For YPO4 (I4_1/amd), the thickness of a film with (110) faces that brings the minimum direct gap to 7.164 eV within 0.020 eV was sought through calculations with PBE0 in the unnamed plane-wave code. Before the present calculations, all structures had been relaxed using r2SCAN. Only the values 4.9, 7.3, 9.7 and 12.2 Å can be sampled in the calculations.

Initially, a value of 7.228 eV was obtained at 12.2 Å. With the first run placed at the end of the range and its value found to be too high, the settings on one side were excluded. The calculation at 9.7 Å followed and gave 7.171 eV. The value agrees with the target of 7.164 eV within the tolerance, and the search was therefore stopped after two runs.